**Finding a target elastic constant C44 among crystals that contain platinum**

Which of 11 crystals that contain platinum has an elastic constant C44 of 96 GPa, within 4 GPa? We calculate the elastic constant C44 with r2SCAN in the unnamed plane-wave code, one candidate at a time.

The volume per atom of each candidate is known from earlier calculations and appears below.

| candidate | structure | volume per atom (Å³) |
|---|---|---|
| Al3NiPtIr | P4mm | 13.202 |
| ZrPt8 | I4/mmm | 15.721 |
| CuAgPt | half-Heusler | 16.550 |
| CoPtCl6 | R-3 | 20.931 |
| Li2CdPt | F-43m | 15.796 |
| Al5Co4Pt | P4/mmm | 11.895 |
| AuPt | P4/mmm | 16.325 |
| Al2Pt | I4/mmm | 14.993 |
| Cu2AgPt | I-4m2 | 13.958 |
| TiPt3 | Cu3Au type | 15.068 |
| AlCu2Pt | I-4m2 | 12.991 |

The choice follows a trend seen in earlier results for crystals that contain platinum. Those with a larger volume per atom mostly have a lower elastic constant C44.

The first calculation treats AuPt and yields 35 GPa. The result stays under the target. The next candidate, AlCu2Pt, has a smaller volume per atom (12.991 Å³) and gives 81 GPa. The last two results, joined by a straight line, call for a volume per atom near 11.904 Å³. Among the candidates left, Al5Co4Pt at 11.895 Å³ comes nearest and gives 134 GPa. No candidate is left to try in the range that matters. The rule guiding the search, together with the results so far, puts the volume per atom of the wanted crystal between 11.895 Å³ and 12.991 Å³. The closest value so far is 81 GPa, for AlCu2Pt. The search ends here.